The search varies the share of As replaced by P until the formation energy of Al5GaAs6 (Pmm2) matches -0.4941 eV/atom within 0.0080 eV/atom, using PET-OMat-S in UPET 0.3.1. Runs are possible at 0, 16.7, 50, 83.3 and 100 % only.

The initial setting is 83.3 %, and the result is -0.5664 eV/atom.
The result lies below the target. A second run at 16.7 % shows the direction and gives -0.4771 eV/atom.
Since the results at 16.7 % and 83.3 % bracket the target, the search continues at 50 %, between the two. This gives -0.5176 eV/atom.
The search ends without a match. The results for 16.7 % and 50 %, two adjacent settings, enclose -0.4941 eV/atom but both miss the tolerance. Of the two, 16.7 % comes closest with -0.4771 eV/atom. Interpolating linearly between them gives an estimate of about 31 %.